Problem: find the pressure for which the mean nearest-neighbour distance of ReWO6 (P4/mmm) equals 1.8591 Å within a tolerance of 0.0010 Å. Calculations use PET-MAD-S 1.6 in UPET. Consider only 0, 3, 6 and 9 GPa, since runs at any other setting are not possible here.

A first calculation at 0 GPa gives 1.8731 Å.
The current result is too high. It is known that pressure usually brings the atoms closer together. The search therefore moves to 3 GPa, which gives 1.8659 Å.
A straight line through the last two runs reaches the target at about 5.8 GPa. The nearest available setting is 6 GPa, which gives 1.8590 Å.
This meets the target of 1.8591 Å within the tolerance. The search ends after three runs.